Among 12 crystals that contain zinc, the question is which has a minimum direct gap of 1.49 eV, within 0.10 eV. To answer it, candidates are calculated in turn with optB88-vdW in SIESTA 5.4.2.

For each candidate, the volume per atom is already known from previous calculations:

| candidate | structure | volume per atom (Å³) |
|---|---|---|
| ZnCdSe2 | R3m | 27.03 |
| MgZn2CdO4 | Pm | 13.19 |
| Li2ZnSnSe4 | I-4 | 25.35 |
| La2ZnP2Te | P-6m2 | 33.68 |
| Mg2ZnO3 | I4/mmm | 9.77 |
| Zn2SeS | P6_3mc | 22.17 |
| Zn2Cd3HgSe6 | P3m1 | 27.90 |
| Zn2CdGeO4 | Pm | 13.21 |
| Sc4ZnCdO8 | F-43m | 12.71 |
| Zn4TeSe3 | R3m | 24.71 |
| ZnO | rock salt | 9.95 |
| ZnSe | zinc blende | 24.12 |

Earlier data on crystals that contain zinc show a tendency that helps here. Those with a larger volume per atom mostly have a smaller minimum direct gap, and the next candidate is chosen accordingly.

1. For Zn2CdGeO4, the first candidate, the calculated minimum direct gap is 1.84 eV.
2. The value is too high. A larger volume per atom should help, so Zn2SeS (22.17 Å³) is next. Its result is 1.41 eV.

The search ends with this crystal, after two runs.